Finding the share of Si replaced by C that gives Si (diamond) a desired Young's modulus

At which share of Si replaced by C does the Young's modulus of Si (diamond) come to 154 GPa, within a tolerance of 50 GPa? To answer this, a series of PBEsol calculations was run in GPAW 26.7.0. Calculations are available only at 0, 62.5, 75 and 100 %, so the answer can be given only in terms of these settings.

At 100 %, the initial run produces 1142 GPa. The opening run used a setting at the limit of the range, and its value turned out to be too high. This left only one side of the range open, so the search moved on to 75 %, where the value was 607 GPa. A straight line through the last two runs reaches the target at about 54 %. The nearest available setting is 62.5 %, which gives 507 GPa. The last two runs, joined by a straight line, suggest that the target lies at about 18 %. The next run therefore uses 0 %, the nearest setting available, and gives 151 GPa. This falls within the tolerance around the target of 154 GPa, so the search closes after four runs.